LiInO2 (I4_1/amd): choice of strain along [001] under uniaxial stress for a target minimum optical phonon frequency

This entry looks for the strain along [001] under uniaxial stress at which LiInO2 (I4_1/amd) has a minimum optical phonon frequency of 132.88 cm⁻¹, within 0.80 cm⁻¹. The runs use PBEsol in the unnamed code. The choice of setting is limited to -2, -1, 0, +1 and +2 %.

Starting at −2 % gives a value of 140.12 cm⁻¹.
The search began at the end of the range. That first value was too high. So the remaining settings all lie on one side. Next comes −1 %, which gives 132.70 cm⁻¹.
This lies close enough to the target of 132.88 cm⁻¹. The search stops after two runs.